### Which of the crystals that contain germanium meets the maximum zone-centre phonon frequency without LO shift requirement

Goal: pick, from 10 crystals that contain germanium, a crystal with a maximum zone-centre phonon frequency without LO shift of 538.64 cm⁻¹ within 10.00 cm⁻¹. The maximum zone-centre phonon frequency without LO shift comes from PET-MAD-S 1.6 runs in UPET 0.3.1, one candidate at a time.

For each candidate, the mean nearest-neighbour distance is known from earlier calculations and appears in the following table.

```
candidate	mean nearest-neighbour distance (Å)
Ge2SnPb4C3 (P3m1)	2.387
Hf5Ge3PbC3 (P3m1)	2.348
Cu2GePbS4 (I-4)	2.352
Si4Ge7Sn (P3m1)	2.433
La2InAu2Ge (P3m1)	2.872
Si3GeSn2 (Imm2)	2.501
Si5Ge7 (Pm)	2.391
SiGe (Fmmm)	2.390
Ta2GeSnC2 (P3m1)	2.182
PdRuSiGe (P2_1)	2.471
```

Earlier results for crystals that contain germanium show that a larger mean nearest-neighbour distance mostly goes with a lower maximum zone-centre phonon frequency without LO shift. This guides the choice of the next candidate.

First, La2InAu2Ge yields 164.95 cm⁻¹.

Below target. Next comes Si4Ge7Sn, with a smaller mean nearest-neighbour distance (2.433 Å), and the result is 397.45 cm⁻¹.

The result falls short of the target. We move to a smaller mean nearest-neighbour distance and take Hf5Ge3PbC3 (2.348 Å), which yields 678.47 cm⁻¹.

The straight line through the two latest results hits the target near a mean nearest-neighbour distance of 2.390 Å. SiGe, at 2.390 Å, is the nearest remaining choice and returns 492.98 cm⁻¹.

The linear estimate from the last two results points to a mean nearest-neighbour distance near 2.380 Å. We take Ge2SnPb4C3 (2.387 Å), the nearest of those left, and get 543.91 cm⁻¹.

The result lies within the tolerance, so this is the crystal we look for, found after five runs.